The aim is to find the biaxial strain in the (001) plane at which the strain normal to the plane of TlAgI2 (I4/mcm) reaches 0.92 % within 0.09 %. Each run uses PBEsol in VASP 6.6.1. Only the settings -1, -0.5, +0.5 and +1 % are available for calculation.

Run 1 is at +1 % and gives −0.93 %. The last result was too low. The relevant physical fact is that a crystal that is stretched in a plane usually gets thinner across it. Accordingly, +0.5 % was chosen next. This run gave −0.46 %.

A linear estimate gives about −0.97 %. The nearest setting that can be used is −1 %. It gives 0.95 %. This is within the tolerance. The search is complete.